Calculations with r2SCAN in the unnamed plane-wave code are used to find at which share of N replaced by As the distance to the site's neighbours of TaMoN (P4/nmm) comes to 2.420 Å, within 0.004 Å. Runs could be performed at 0, 6.25, 12.5 and 25 % and at no other settings.

The first run, at 12.5 %, gives 2.433 Å.
Since the value is too high and a single run gives no direction, a second one follows at 0 %, yielding 2.210 Å.
Since the results at 0 % and 12.5 % bracket the target, 6.25 %, which lies between them, comes next and gives 2.423 Å.
That result is within the tolerance, and no further runs were needed.
By interpolation, the value would be exactly 2.420 Å at about 6.16 %.